**Which of the crystals of two elements has the wanted Debye temperature?**

Exercise: which of 16 crystals of two elements has a Debye temperature of 313.86 K, within 10.00 K? The Debye temperature is calculated with PBE in CP2K, one candidate at a time.

Earlier calculations give the volume per atom of each candidate. They are listed below.

<table>
<tr><th>candidate</th><th>structure</th><th>volume per atom (Å³)</th></tr>
<tr><td>TiAl2</td><td>fluorite</td><td>20.0</td></tr>
<tr><td>WMo</td><td>Cmmm</td><td>16.0</td></tr>
<tr><td>InPd</td><td>CsCl type</td><td>18.3</td></tr>
<tr><td>NbW</td><td>Cmmm</td><td>17.0</td></tr>
<tr><td>Lu2O3</td><td>R-3</td><td>14.8</td></tr>
<tr><td>InP</td><td>wurtzite</td><td>26.6</td></tr>
<tr><td>AlPd</td><td>CsCl type</td><td>14.7</td></tr>
<tr><td>YB6</td><td>Pm-3m</td><td>9.8</td></tr>
<tr><td>SnPb3</td><td>R3m</td><td>42.3</td></tr>
<tr><td>RuSb2</td><td>Pnnm</td><td>22.3</td></tr>
<tr><td>BaSi2</td><td>P4_332</td><td>25.7</td></tr>
<tr><td>TiAl</td><td>P4/mmm</td><td>16.2</td></tr>
<tr><td>Nb3Si</td><td>Pm-3n</td><td>16.7</td></tr>
<tr><td>LaSb</td><td>rock salt</td><td>35.3</td></tr>
<tr><td>TiC</td><td>zinc blende</td><td>13.2</td></tr>
<tr><td>ZnF2</td><td>rutile</td><td>12.3</td></tr>
</table>

To choose, we look at earlier results for crystals of two elements. There, a lower Debye temperature mostly goes with a larger volume per atom.

We start with YB6. The result is 714.67 K. The value exceeds the target. Next is LaSb, with a larger volume per atom, namely 35.3 Å³. The calculation gives 224.31 K. The value falls short of the target. Next is InP, with a smaller volume per atom, namely 26.6 Å³. The calculation gives 287.75 K. Draw a straight line through the last two points. It meets the target near a volume per atom of 23.0 Å³. The closest remaining candidate is RuSb2 (22.3 Å³). The result is 351.77 K. By a linear estimate, the target needs a volume per atom of about 24.8 Å³. The nearest crystal left is BaSi2, with 25.7 Å³. Its value is 318.65 K. So this is the crystal we wanted. The search took five runs.